Electronic permittivity as the selection criterion among crystals that contain oxygen

Which of 10 crystals that contain oxygen has an electronic permittivity of 4.9, within 0.2? To answer this, PBEsol calculations in VASP were run for one candidate at a time. The minimum direct gap of each candidate was known from earlier calculations and is listed below.

| candidate | structure | minimum direct gap (eV) |
|---|---|---|
| MgZnSi2O6 | R3 | 4.7 |
| AgBiO2 | P6_3/mmc | 1.6 |
| BeSO4 | I-4 | 7.2 |
| CsNO3 | R3m | 3.2 |
| Rb2TaNbO6 | Fm-3m | 1.7 |
| Zr2N2O | I4/mmm | 1.9 |
| K2HBrO | P2_1/m | 3.6 |
| Ba2H3NO6 | P-62m | 2.6 |
| Li2CO3 | C2/m | 4.6 |
| Lu2MgHfO6 | R3 | 4.5 |

The search drew on earlier results for crystals that contain oxygen, in which a larger minimum direct gap mostly coincided with a lower electronic permittivity. The search began with Li2CO3, which gave 2.7. Below target, so the search moved to a smaller minimum direct gap: Ba2H3NO6 (2.6 eV) gave 3.0. Since the value fell short of the target, AgBiO2 was chosen for its smaller minimum direct gap of 1.6 eV. Its result was 6.7. A straight line through the last two results put the target at a minimum direct gap of about 2.1 eV. Of the remaining candidates, Zr2N2O came nearest (1.9 eV) and gave 5.9. Search outcome: no match after four runs. Expected minimum direct gap of the wanted crystal, from the data and the search rule: 1.9 eV to 2.6 eV. Untried candidates in that range: none. Closest result: Zr2N2O, 5.9.